We sought the pressure at which the volume per atom of SiGeSn2 (R3m) reaches 28.793 Å³, within 0.060 Å³, using PBEsol calculations in CP2K. Runs can be carried out only at 0, 0.5, 1 and 1.5 GPa, with no intermediate settings.

Starting at 1.5 GPa, we obtain 28.153 Å³.

With the current value too low, the choice of the next setting follows from the fact that pressure lowers the volume per atom. Accordingly, 0.5 GPa is calculated next and yields 28.658 Å³.

A straight line through the last two runs reaches the target at about 0.23 GPa. The nearest available setting is 0 GPa, which gives 28.938 Å³.

Neither 0 GPa nor 0.5 GPa, which are adjacent among the available settings, brings the result within the tolerance, even though the target of 28.793 Å³ lies between their results. The closest is 0.5 GPa, with 28.658 Å³. On a straight line between the two results, the target would be reached at about 0.26 GPa.

The following table gathers the complete set of runs from the preceding discussion, ordered as they were made.

```
pressure (GPa),volume per atom (Å³)
1.5,28.153
0.5,28.658
0,28.938
```